Exercise: finding a wanted ionisation energy among films with (001) faces that contain chlorine

Problem: which of 10 films with (001) faces that contain chlorine has an ionisation energy of 6.22 eV, within 0.06 eV? We calculate the ionisation energy one candidate at a time, with PBEsol in GPAW. For each candidate, the band gap is known from earlier work. We list them here.

| candidate | crystal structure | film | band gap (eV) |
|---|---|---|---|
| Rb2CaH3Cl(001) | – | 15 Å, Cl at the surface | 3.37 |
| SiGe2Cl(001) | – | 10 Å, H-capped, Cl at the surface | 0.67 |
| BaCl2(001) | – | 9 Å, Cl at the surface | 5.27 |
| KAuCl2(001) | – | 12 Å, Au at the surface | 0.70 |
| CaCl2(001) | – | 10 Å, Ca at the surface | 5.06 |
| Rb2CuBr2Cl2(001) | Cmce | 3.6 Å | 0.65 |
| NaAsClF5(001) | – | 8 Å, Cl at the surface | 3.65 |
| Ba2Ca3Cl10(001) | – | 10 Å, Ba at the surface | 4.19 |
| Na3Ag2Cl5(001) | – | 14 Å, Ag at the surface | 1.61 |
| KNaCl2(001) | – | 12 Å, Na at the surface | 4.62 |

For films with (001) faces that contain chlorine, earlier results link the band gap to the ionisation energy. A larger band gap mostly comes with a higher ionisation energy. The search follows this trend. The search begins with Ba2Ca3Cl10(001), which gives 5.36 eV. We are below the target. We therefore move to a larger band gap. The candidate BaCl2(001) has 5.27 eV and gives 6.85 eV. The linear estimate gives a band gap of 4.81 eV. The best match left is KNaCl2(001), at 4.62 eV. The calculation gives 6.78 eV. The results so far, together with the rule that guided the search, place the wanted crystal at a band gap between 4.19 eV and 4.62 eV. None of the untried candidates has a band gap in that range. The closest result was that of KNaCl2(001), at 6.78 eV. The search therefore ends here without a match.